Calculations with PET-OMat-S in UPET 0.3.1 are run on one candidate at a time to find which of 10 point defects in crystals that contain zirconium has a defect formation energy of 4.063 eV, within 0.200 eV.

For each candidate, the maximum shift of a host atom is already available from earlier calculations and is collected in the table that follows.

```
candidate,crystal structure,defect,max. shift of a host atom (Å)
Zr2Hf3N5,R-3m,"Hf-on-Zr antisite, cell of 30 atoms",0.045
ZrHf2MoPb2,Immm,"Zr vacancy, cell of 35 atoms",0.297
ZrHf2CN2,Imm2,"N-on-C antisite, cell of 30 atoms",0.024
ZrTiWSi6,P2,"Zr vacancy, cell of 35 atoms",0.163
ZrTiN2,R-3m,"N vacancy, cell of 27 atoms",0.130
ZrN,rock salt,"C interstitial, cell of 55 atoms",1.413
CaLi2ZrAs4,P4mm,"Zr vacancy, cell of 31 atoms",0.114
Zr4CuHg,P4/mmm,"Cu vacancy, cell of 23 atoms",0.050
ZrTi3Si4,Cmc2_1,"Zr vacancy, cell of 31 atoms",0.192
Zr,hcp,"Zr vacancy, cell of 35 atoms",0.052
```

Earlier results for point defects in crystals that contain zirconium show that those with a larger maximum shift of a host atom mostly have a higher defect formation energy, and this guided the choice of candidates. For the Zr vacancy in ZrTi3Si4, the first crystal tried, the result is 3.253 eV. The result is too low. A crystal with a larger maximum shift of a host atom is chosen next, namely the Zr vacancy in ZrHf2MoPb2, with 0.297 Å, and the calculation gives 2.073 eV. Contrary to the rule of thumb, the Zr vacancy in ZrHf2MoPb2 took the value further from the target. The maximum shift of a host atom evidently does not decide the outcome by itself, and the search goes on. Being below the target, this calls for a larger maximum shift of a host atom. The next candidate is therefore the C interstitial in ZrN, whose maximum shift of a host atom of 1.413 Å leads to 4.092 eV. This crystal is the one that was looked for, and the search stopped here.